### Searching crystals of space group F-43m that contain oxygen for a target band gap

Using PW91 in GPAW, we calculate the band gap of 8 crystals of space group F-43m that contain oxygen one at a time until one lies within 0.100 eV of 4.881 eV. For each candidate the volume per atom is already known from previous calculations, as shown below.

| candidate | volume per atom (Å³) |
|---|---|
| SrCaZrTiO6 | 13.027 |
| TiSiO4 | 21.038 |
| SrZrTiPbO6 | 13.334 |
| HfSiO4 | 23.663 |
| SnSiO4 | 22.777 |
| MgZnGa4O8 | 10.852 |
| SiCO4 | 13.626 |
| ZrSiO4 | 23.675 |

The search is guided by earlier results for crystals of space group F-43m that contain oxygen: where the volume per atom is larger, the band gap is mostly larger too.

The search begins with MgZnGa4O8, which gives 2.639 eV.

This is too low, so the next candidate has a larger volume per atom: TiSiO4, with 21.038 Å³. It gives 4.022 eV.

We need a higher value and therefore a larger volume per atom. The next candidate, ZrSiO4 (23.675 Å³), yields 4.930 eV.

The result matches the target of 4.881 eV, so this is the crystal sought. The search ends after three runs.